To find which of 16 crystals that contain tungsten reached a density of 18.806 g/cm³, within 0.400 g/cm³, candidates were calculated singly with r2SCAN in the unnamed plane-wave code.

Each candidate's mean atomic mass was already available and is listed below.

\begin{tabular}{lr}
\hline
candidate & mean atomic mass (u) \\
\hline
WSiO4 (I4\_1md) & 46.0 \\
Au5W3 (Im-3m) & 192.0 \\
Ti3Al8W (Amm2) & 45.3 \\
Ti6WMoC2N2 (C2) & 51.6 \\
VW3N4 (P-6m2) & 82.3 \\
Ga3W2 (P4/m) & 115.4 \\
Ti2W2SiGe (P4mm) & 94.0 \\
Zr2V2WMo (C2/m) & 94.0 \\
TaNbW2 (P4/mmm) & 160.4 \\
Nb2W2CN3 (P3m1) & 75.9 \\
W2TeO9 (Cmmm) & 53.3 \\
WSiGe (P4/nmm) & 94.9 \\
Mg2CdWO6 (Imm2) & 44.1 \\
ZrWC2 (R-3m) & 74.8 \\
NiW (CsCl type) & 121.3 \\
TaWC2 (Imm2) & 97.2 \\
\hline
\end{tabular}

For crystals that contain tungsten, earlier results suggested that a higher mean atomic mass usually meant a higher density, so the search followed that lead. Nb2W2CN3 was calculated first. Its density came to 11.949 g/cm³. The value was too low, pointing to a higher mean atomic mass. The next candidate, NiW with 121.3 u, gave 15.259 g/cm³. Joining the last two results with a straight line suggested a mean atomic mass near 170.0 u. TaNbW2, at 160.4 u, was the nearest remaining choice and gave 15.857 g/cm³. That was too low, so the next candidate had a higher mean atomic mass: Au5W3, with 192.0 u. It gave 18.957 g/cm³. This was the crystal in question, since its value lay within the tolerance of the target.